### Band gap of GaInN2 (Cm) as a function of strain along [001] under uniaxial stress

The aim here is to find the strain along [001] under uniaxial stress at which GaInN2 (Cm) has a band gap of 0.659 eV, within 0.007 eV. The band gap was calculated with PBEsol in Quantum ESPRESSO 7.5. Runs could be performed only at -3, -1.5, 0, +1.5 and +3 %.

We started at 0 %, which gives 0.576 eV. The value is below the target. Since one run alone cannot tell us which way to go, we tried -3 % next and obtained 0.672 eV. The results at -3 % and 0 % bracket the target. A run at -1.5 %, in between, yields 0.655 eV. With this, the target of 0.659 eV is met within the tolerance, and the search is finished after three runs. An interpolation between the runs places the exact target of 0.659 eV at about -1.85 %.